A target lattice parameter c of 11.3817 Å, with a tolerance of 0.0100 Å, is set for Al2InF9 (P4/mmm). The required pressure is located by calculations with MACE-MPA-0 in MACE. Only the settings 0, 1.5, 3 and 6 GPa are available for runs.

A first run is made at 0 GPa and gives 11.4454 Å.
Because pressure usually shortens the lattice parameters, and the value so far is too high, the search was moved to 1.5 GPa. A value of 11.3856 Å was found.
With this, 11.3817 Å is reached within the tolerance, and no further setting is tried.